Target mean nearest-neighbour distance of SnSeS (P3m1): scan over biaxial strain in the (0001) plane

Calculations with PBE+D3(BJ) in GPAW were run for SnSeS (P3m1) to find the biaxial strain in the (0001) plane giving a mean nearest-neighbour distance of 2.6494 Å, within 0.0020 Å. Calculations were possible only at 0, +1, +2 and +3 %, so the search was restricted to these settings.

The search began with a run at 0 % and a result of 2.6398 Å. The result was too low, and it is known that stretching a crystal usually moves its atoms apart. The search therefore moved to +1 %, which gave 2.6504 Å. This was within the tolerance, and the search ended there.